## Adjusting the share of Sc replaced by Ga until ScN (zinc blende) has the required mean nearest-neighbour distance

Goal: find the share of Sc replaced by Ga at which ScN (zinc blende) has a mean nearest-neighbour distance of 2.035 Å (±0.008 Å). All runs used HSE06 in VASP. Runs are only available at 0, 25, 62.5, 75 and 100 %.

A first run at 0 % gives 2.110 Å. The value from the first run, at the edge of the available settings, is too high. That leaves one direction only, and 62.5 % gives 1.987 Å. The last two runs, joined by a straight line, put the target near 38 %. The closest available, 25 %, gives 2.039 Å. This is within the tolerance, and the search is done.